Calculations with PET-OMAD-S+D3(BJ) (UPET 0.3.1) are used to find the share of Si replaced by Sn that brings the density of MgSiN2 (P3m1) to 4.36 g/cm³, within 0.10 g/cm³. Calculations are available only at the following settings: 0, 25, 50, 75 and 100 %.

The search starts at 75 %, giving 4.79 g/cm³. Too high. To determine the trend, a second run is made at 25 %, yielding 3.77 g/cm³. The linear estimate is 54 %. The nearest setting, 50 %, is calculated next and gives 4.33 g/cm³. This lies within the tolerance, and the search ends.